# A target band gap among crystals that contain silicon

We look for a crystal among 11 crystals that contain silicon whose band gap is 6.01 eV, to within 0.20 eV. Each candidate is calculated in turn, using HSEsol in VASP. The crystal structures were relaxed beforehand with PBE. Each candidate's mean atomic mass is already known. The table below shows these values.

| candidate | mean atomic mass (u) |
|---|---|
| LuYSi2O7 (C2) | 39 |
| SiSn3O8 (Immm) | 43 |
| Si3N4 (P31c) | 20 |
| TiSi2SnO8 (Pmmm) | 29 |
| HfTiSiGeO8 (I-4m2) | 38 |
| TiSi2O6 (C222) | 22 |
| TiSi3O8 (C2/m) | 22 |
| Si5Ge3 (Pm) | 45 |
| Si2GeSnO8 (P1) | 31 |
| SiGe2Sn (P-4m2) | 73 |
| BaSi3GeO9 (P-6c2) | 31 |

Among crystals that contain silicon, a higher mean atomic mass mostly goes with a smaller band gap. The search uses this rule to choose the next candidate.

Candidate one is Si2GeSnO8. Its calculated band gap is 4.69 eV.

The value is below the target. The next candidate needs a lower mean atomic mass. TiSi2O6 has 22 u and gives 5.79 eV.

The target is estimated at a mean atomic mass of about 20 u by a straight line through the last two points, and Si3N4, with 20 u, is the closest remaining choice. It gives 5.96 eV.

This crystal meets the requirement. The search ends after three runs.